For LiZnP (half-Heusler), the pressure is sought at which the lattice parameter a equals 5.5444 Å to within 0.0100 Å. Each run uses PBEsol in VASP. Calculations are available only at 0, 3, 6 and 12 GPa.

We start at 0 GPa, which gives 5.6738 Å.

So far the value is too high. The next setting, 3 GPa, is chosen on the side indicated by the fact that pressure usually shortens the lattice parameters, and it gives 5.6005 Å.

A straight line through the last two runs reaches the target at about 5.3 GPa. The nearest available setting is 6 GPa, which gives 5.5381 Å.

The target value 5.5444 Å is reached within the tolerance, which ends the search.

Each run described above appears in the table below, in the order in which it was made.

| pressure (GPa) | a (Å) |
|---|---|
| 0 | 5.6738 |
| 3 | 5.6005 |
| 6 | 5.5381 |